**Finding the share of S replaced by Se that gives PtSnS4 (single layer) a desired lattice parameter a**

Suppose we need the lattice parameter a of PtSnS4 (single layer) to be 3.61 Å, within 0.01 Å. Calculations with PBEsol in GPAW tell us which share of S replaced by Se achieves this. Calculations are available only at the following settings: 0, 37.5, 50, 87.5 and 100 %.

The first run, at 100 %, gives 3.75 Å. Starting at the limit of the range, the first run gave too high a value. The remaining settings all lie on one side of it. Of these, 50 % comes next. Its run gives 3.66 Å.

The last two runs, joined by a straight line, suggest about 22 %. We therefore try 37.5 %, the nearest available setting, which gives 3.65 Å. Since the last step helped but fell short, we take a further step to 0 %, which gives 3.59 Å. No available setting reaches the target of 3.61 Å within the tolerance. The neighbouring settings 0 % and 37.5 % give results on either side of the target, but both fall outside it. The closest is 0 %, with 3.59 Å. A straight line between the two results would reach the target at about 12 %.